The task is to find which of 12 crystals of space group P3m1 that contain sulfur comes to a density of 7.6 g/cm³, allowing 0.1 g/cm³. The candidates are calculated with PET-MAD-S 1.6 in UPET, one at a time. Each candidate's mean atomic mass is known in advance and appears in the table below.

```
candidate,mean atomic mass (u)
Zn4Se3S,66
MgCd3SeS3,67
ReWMoS9,63
Be3Cd3SeS5,50
Cu4TeSeS2,66
Cd3PbSeS3,90
Mg3CdS4,39
Hg2SeS,128
MgCd2S3,58
Mg6TeSe2S3,44
MgCd5Se3S3,77
ScCuS2,43
```

For crystals of space group P3m1 that contain sulfur, previous calculations suggest that a higher mean atomic mass usually goes together with a higher density. The search made use of this trend.

For the first candidate, MgCd3SeS3, the calculated density is 4.4 g/cm³. This is too low, so the next candidate has a higher mean atomic mass: Hg2SeS, with 128 u. It gives 7.6 g/cm³. This result is close enough to the target of 7.6 g/cm³, so the search ends with this crystal after two runs.